# Selection of a crystal from films that contain nitrogen by its ionisation energy

The question is which of 8 films that contain nitrogen has an ionisation energy of 5.417 eV, within 0.030 eV. The ionisation energy is calculated with PBE in PySCF, one candidate at a time. The geometries come from a prior relaxation with PBEsol.

Input data: the band gap of each candidate, from earlier calculations.

```
candidate	crystal structure	film	band gap (eV)
InN(110)	–	11 Å, In at the surface	0.5
AlGaPN(11-20)	P3m1	5.3 Å	1.1
Si3N4(0001)	P6_3/m	7.3 Å	1.9
ScIn2N3(110)	–	11 Å, Sc at the surface	0.6
In2PN(110)	–	8 Å, N at the surface	0.2
GaIn2N3(110)	–	11 Å, Ga at the surface	0.4
AlIn2N3(110)	–	11 Å, Al at the surface	0.3
AlN(110)	zinc blende	7.7 Å	2.4
```

Earlier results for films that contain nitrogen show a trend. Those with a larger band gap mostly have a higher ionisation energy. This guides the choice of candidates. Si3N4(0001) is calculated first. It gives 5.977 eV. Since the value is too high, AlGaPN(11-20) follows. Its band gap of 1.1 eV is smaller. The calculation gives 5.412 eV. The tolerance is met. This crystal is the result of the search.